The goal is a band gap of 1.198 eV, to within 0.060 eV, among 15 crystals of space group Pm that contain tellurium. Candidates are calculated one after another with r2SCAN in GPAW.

The candidates and their formation energies, as obtained in earlier calculations:

| candidate | formation energy (eV/atom) |
|---|---|
| Sn2BiSb3Te8 | −0.055 |
| Hf2Te3Se | −1.136 |
| In3Ge2BiTe8 | −0.083 |
| MgZn3Cd4Te5Se3 | −0.703 |
| Ba2GeTeSe2S | −1.520 |
| Zn5HgTe6 | −0.504 |
| Ag6AsPTe8 | −0.011 |
| Zn3HgTe2Se2 | −0.575 |
| Cd2HgTe3 | −0.449 |
| Cd10Te8SeS | −0.586 |
| InGeSnSb3Te8 | −0.063 |
| Sn2Te3Se | −0.187 |
| Mg3Zn2Cd3Te8 | −0.737 |
| GeSnBiSb3Te8 | −0.008 |
| Ba4Ge2Te3Se4S | −1.480 |

Guide for the choice: in earlier results for crystals of space group Pm that contain tellurium, the band gap was mostly smaller where the formation energy was higher.

We start with Mg3Zn2Cd3Te8 and obtain 1.647 eV. Since that is too high, Cd2HgTe3, with a higher formation energy of −0.449 eV/atom, is next. Result: 0.575 eV. From the last two results, a linear estimate puts the target near a formation energy of −0.616 eV/atom. The next candidate is therefore Cd10Te8SeS, with −0.586 eV/atom. It gives 0.756 eV. Too low, so next comes a crystal with a lower formation energy: MgZn3Cd4Te5Se3, at −0.703 eV/atom. It gives 1.153 eV. The crystal fits the target 1.198 eV. The search is finished.